We want to know at which pressure the mean nearest-neighbour distance of Hf2GeO6 (C222) comes to 1.820 Å, allowing 0.001 Å either way. PBEsol calculations in VASP will tell us. You can only run the calculation at the following settings: 0, 0.5, 1 and 2 GPa.

Our first run is at 2 GPa. The result is 1.816 Å. So far the value is too low. Since pressure usually brings the atoms closer together, the next run uses 0.5 GPa, which gives 1.823 Å. Drawing a straight line through the last two results, we expect the target at about 1.14 GPa. We run at the closest available setting, 1 GPa, and get 1.821 Å. The result is within the tolerance, and the search is finished after three runs.